Screening crystals that contain nitrogen by elastic constant C12

Which of 12 crystals that contain nitrogen attains an elastic constant C12 of 153 GPa, within a tolerance of 7 GPa? Candidates are calculated in turn, at the PET-OMat-S level in UPET 0.3.1. From earlier work, the volume per atom is available for each of the candidates, and is collected in the following table.

| candidate | structure | volume per atom (Å³) |
|---|---|---|
| Sc3SnN | Pm-3m | 17.79 |
| Ti4Ta2CN | P-3m1 | 14.19 |
| YAl2GaN4 | P3m1 | 12.69 |
| HfTa2CrN4 | P3m1 | 12.98 |
| TiCrMoN3 | P3m1 | 9.49 |
| HfRu2N3 | P-3m1 | 10.30 |
| Nb3V2N5 | R-3m | 10.15 |
| Hf4NbN5 | I4/mmm | 11.55 |
| In4B4As3PN4 | P3m1 | 14.97 |
| Al2PN | R3m | 15.21 |
| Al6PN5 | P3m1 | 11.88 |
| Ta2W3MoN6 | P3m1 | 12.32 |

Which candidate to try is decided with reference to crystals that contain nitrogen, for which earlier work shows that a larger volume per atom is mostly accompanied by a lower elastic constant C12.

First in line is Al6PN5, with a calculated elastic constant C12 of 82 GPa. Being too low, the result points towards a smaller volume per atom. The choice falls on TiCrMoN3 (9.49 Å³), which gives 155 GPa. As the value lies within the tolerance of the target, this crystal is the one sought, found after two runs.